At which biaxial strain in the (110) plane does the volume per atom of LiCl (rock salt) come to 16.42 Å³, within 0.07 Å³? This question is addressed by PET-MAD-S 1.6 calculations performed with UPET. The search is restricted to the discrete settings -3, -1.5, 0, +1.5 and +3 %.

The search begins at +3 %, where the value is 17.52 Å³.
The present value is too high. Because stretching a crystal usually gives it more volume, the appropriate next setting is +1.5 %, and this yields 17.14 Å³.
A straight line through the last two runs reaches the target at approximately -1.3 %. The nearest available setting, -1.5 %, gives 16.42 Å³.
As this matches 16.42 Å³ within the tolerance, the procedure is complete after three runs.

The table below collects every run reported here, in the sequence in which it was performed.

```
strain (%)  volume per atom (Å³)
3                          17.52
1.5                        17.14
-1.5                       16.42
```